**Finding the biaxial strain in the (001) plane that gives GaInSbAs (Pmm2) a chosen volume per atom**

The aim here is to find the biaxial strain in the (001) plane at which GaInSbAs (Pmm2) has a volume per atom of 28.183 Å³, within 0.090 Å³. The volume per atom was calculated with PET-MAD-S 1.6 in UPET 0.3.1. Runs could be performed only at -3, -1.5, 0, +1.5 and +3 %.

The search begins at 0 %, with a result of 28.611 Å³. Our value is too high. We know that stretching a crystal usually gives it more volume, so the next setting to try is −1.5 %, and it yields 28.172 Å³. With this, the target of 28.183 Å³ is met within the tolerance, and the search is finished after two runs. If one interpolates between the runs, 28.183 Å³ is reached exactly at roughly −1.46 %.